Search for a prescribed formation energy among crystals of space group Cm

The target is a formation energy of -0.7757 eV/atom within 0.0700 eV/atom. Candidates are 15 crystals of space group Cm, calculated successively with PBEsol in VASP.

Each candidate's volume per atom, taken from earlier calculations, is listed in the table.

| candidate | volume per atom (Å³) |
|---|---|
| Cd3Hg3Te3Se2S | 30.9 |
| Al5Ni2Pt2Ir | 14.3 |
| ScAl2InN4 | 12.6 |
| Li4Nb4SO7 | 10.3 |
| MgZn2CdO4 | 12.9 |
| Nb2V2N5 | 10.1 |
| RuTeS | 19.7 |
| InAsP2 | 21.0 |
| ZnCd5Te3Se3 | 30.1 |
| TaWMoP3 | 14.6 |
| Ta5SbAs3 | 18.6 |
| Ta2V3CN4 | 9.5 |
| NbSb3O10 | 14.0 |
| B4Sb3P | 16.2 |
| Zn3CuO4 | 11.7 |

Earlier results for crystals of space group Cm show that a larger volume per atom mostly goes with a higher formation energy, which guides the choice.

For RuTeS, the first candidate, the formation energy is -0.2640 eV/atom.

To lower the result, the next candidate has a smaller volume per atom: TaWMoP3 at 14.6 Å³, yielding -0.7385 eV/atom.

This crystal fulfils the requirement, and the search is complete after two runs.